# Finding a target formation energy among crystals that contain niobium

We search among 9 crystals that contain niobium for one with a formation energy of -2.95 eV/atom within 0.10 eV/atom, computing one candidate after the other with PBEsol in VASP. Earlier calculations give the mean nearest-neighbour distance of each candidate, as the following table lists.

| candidate | mean nearest-neighbour distance (Å) |
|---|---|
| Ba2NbAlO6 (P4/mmm) | 2.131 |
| YNbO4 (I-4m2) | 2.007 |
| Nb5As6 (P6_3/mcm) | 2.578 |
| Zr3Nb3SnSb (R3) | 2.770 |
| TaNbMoC3 (Imm2) | 2.193 |
| Nb5C2N3 (C2/m) | 2.176 |
| YNb (CsCl type) | 3.072 |
| TiTaNb2Co8 (P3m1) | 2.456 |
| HfNb3N4 (P-6m2) | 2.195 |

We let earlier results guide the choice: for crystals that contain niobium, the formation energy is mostly higher where the mean nearest-neighbour distance is larger.

The first candidate is TaNbMoC3, and its formation energy comes out as -0.41 eV/atom. That is too high, so we take a crystal with a smaller mean nearest-neighbour distance: Ba2NbAlO6, with 2.131 Å. It gives -3.01 eV/atom. The result satisfies the target -2.95 eV/atom, so the search ends here. It takes two runs.